The task: find the strain along [111] under uniaxial stress at which the minimum direct gap of Al4Sb3P (P-43m) comes to 0.898 eV, within 0.005 eV. The runs use WC in SIESTA. Only a limited set of settings is available. It consists of 0, +1, +2 and +3 %.

We start at 0 %. The result is 0.912 eV.

At the end of the range, the first run gave a value that is too high. That leaves settings on one side only. Next is +1 %, which gives 0.886 eV. So no available setting works. The neighbours 0 % and +1 % bracket 0.898 eV, but both results fall outside the tolerance. +1 % is closest, with 0.886 eV. A straight line through the two results meets the target at roughly +0.5 %.